A crystal with the wanted density among crystals of space group Pmm2 that contain molybdenum

Question: which of 10 crystals of space group Pmm2 that contain molybdenum has a density of 8.844 g/cm³, within 0.200 g/cm³? The density is calculated for one candidate at a time, with vdW-DF-C09 in SIESTA. Candidates with their known mean atomic mass:

| candidate | mean atomic mass (u) |
|---|---|
| Ti2WMoSi4 | 61 |
| NbMo3S8 | 53 |
| PtRh2Mo | 124 |
| Nb3AlCuMo3 | 82 |
| Nb3MoS8 | 53 |
| ReMo3S8 | 61 |
| Nb3AlNiMo3 | 82 |
| Nb3AlRhMo3 | 87 |
| Nb3AlPtMo3 | 99 |
| WMo3S8 | 61 |

For crystals of space group Pmm2 that contain molybdenum, earlier results link a higher mean atomic mass with a higher density in most cases. Candidates are picked with this in mind. The first calculation, for PtRh2Mo, gives 14.387 g/cm³. The result is above target. Next comes Nb3AlCuMo3, whose mean atomic mass is lower at 82 u, and it gives 8.701 g/cm³. That matches. Search done after two runs.